# The maximum instantaneous d-shell moment of crystals that contain oxygen: a screening study

Here the question is which of 8 crystals that contain oxygen reaches a maximum instantaneous d-shell moment of 1.3 μB, give or take 0.1 μB. The maximum instantaneous d-shell moment is computed for one candidate at a time, with PBEsol+DMFT in w2dynamics. All calculations start from structures previously relaxed with r2SCAN. The DMFT results are for the paramagnetic state at 600 K. For each candidate, the maximum lasting d-shell moment is available from earlier calculations:

| candidate | structure | max. lasting moment of a d shell (μB) |
|---|---|---|
| Li2TaNbO6 | R3 | 0.02 |
| IrRuO4 | Cmmm | 0.36 |
| Sr2ZrPdO6 | Fm-3m | 0.00 |
| BaMn3O4 | Cmmm | 4.78 |
| VNiO3 | R-3 | 1.81 |
| MgPd4O8 | R-3m | 1.69 |
| LaTiAl2O6 | P4/mmm | 0.98 |
| BaSr2V3O9 | P-3m1 | 0.42 |

The choice is guided by earlier results for crystals that contain oxygen, in which a larger maximum lasting d-shell moment mostly goes with a larger maximum instantaneous d-shell moment.

IrRuO4 is the first candidate. Its result is 1.5 μB.

This is too high, so we move to a crystal with a smaller maximum lasting d-shell moment: Li2TaNbO6, with 0.02 μB. It gives 1.4 μB.

That is within the tolerance, so the search ends with this crystal.